We ask what biaxial strain in the (11-20) plane brings the density of KAlSiO4 (P6_3) to 2.646 g/cm³, allowing a deviation of 0.007 g/cm³. The answer is sought through calculations with PBEsol in VASP 6.6.1. The search is confined to the settings -3, -2, -1 and 0 %, since these are the only ones at which a run can be made.

The search opens with a run at 0 %, which gives 2.588 g/cm³. It is known that stretching a crystal usually lowers its density. With the current value too low, this fixes the side on which the search must continue, and the run with -1 % returned 2.626 g/cm³.

Moving on in the same direction, as the last step did not go far enough, we reach -3 %, where the calculation gives 2.701 g/cm³. Drawing a straight line through the last two points, one expects the target near -1.5 %. The run at -2 %, the nearest setting to this, yields 2.663 g/cm³. Although the results for -2 % and -1 %, which are neighbours among the available settings, bracket 2.646 g/cm³, neither falls within the tolerance, and the search closes without success. The closer result belongs to -2 %, at 2.663 g/cm³, and a linear interpolation places the target at roughly -1.5 %.